### Finding the strain along [0001] under uniaxial stress for a set transverse strain in LuZn3As2P (P-6m2)

At which strain along [0001] under uniaxial stress does the transverse strain of LuZn3As2P (P-6m2) come to 0.051 %, within 0.009 %? Calculations with PBEsol+U in VASP answer this. Runs are possible at -1, -0.5, +0.5 and +1 % only.

The search begins at +1 %, which yields −0.087 %. So far the result is too low, and a crystal that is stretched in one direction usually shrinks across it. The next run therefore uses −0.5 % and yields 0.047 %. This lies within the tolerance, so the search stops here.